Using PBEsol in VASP, the Young's modulus of 14 crystals that contain iodine is calculated one candidate at a time until one lies within 1.00 GPa of 38.80 GPa.

The table below lists the volume per atom of each candidate from earlier calculations.

| candidate | structure | volume per atom (Å³) |
|---|---|---|
| Ba2CuIO2 | R-3m | 26.83 |
| K2ICl | P4/mmm | 37.67 |
| InAgI2 | I4/mcm | 31.28 |
| K2Na2I2O | I4/mmm | 30.37 |
| K3NaI4 | Pm-3m | 40.87 |
| K2PtI4 | P4/mmm | 41.02 |
| TlPbI3 | cubic perovskite | 46.95 |
| Cs3KI4 | Pm-3m | 53.38 |
| SrIF | P6_3/mmc | 25.41 |
| LiAuI2 | R3m | 31.88 |
| SrI2 | fluorite | 41.21 |
| K3LiI4 | Pm-3m | 39.69 |
| Na4SrSe2I2 | P4/mmm | 34.86 |
| K2IBrO6 | Cm | 16.87 |

Earlier results for crystals that contain iodine show that those with a larger volume per atom mostly have a lower Young's modulus. This trend guides the choice of candidates.

For the first candidate, SrI2, the Young's modulus comes out as 21.87 GPa.

The value is too low, so we turn to K2Na2I2O, whose volume per atom is smaller at 30.37 Å³. Its result is 18.62 GPa.

The result for K2Na2I2O moved away from the target, against the rule of thumb, so the volume per atom is not all that counts. The search continues. Being below the target, this calls for a smaller volume per atom. K2IBrO6, at 16.87 Å³, gives 38.93 GPa.

This crystal satisfies the tolerance and is the one looked for, and the search concludes after three runs.